Sought is the biaxial strain in the (001) plane at which YScV2Si4S4 (I4mm) has a mean nearest-neighbour distance of 2.590 Å (within 0.002 Å). Calculations with PET-MAD-S 1.6 in UPET 0.3.1 are used for this. Only the settings 0, +0.8, +1.6 and +2.4 % can be used for the runs.

First, 0 % is tried. This gives 2.564 Å. It is known that stretching a crystal usually moves its atoms apart. With the current value too low, the search was therefore moved to +1.6 %, which gave 2.589 Å. This result is accepted, as it falls within the tolerance of the target. The search required two runs.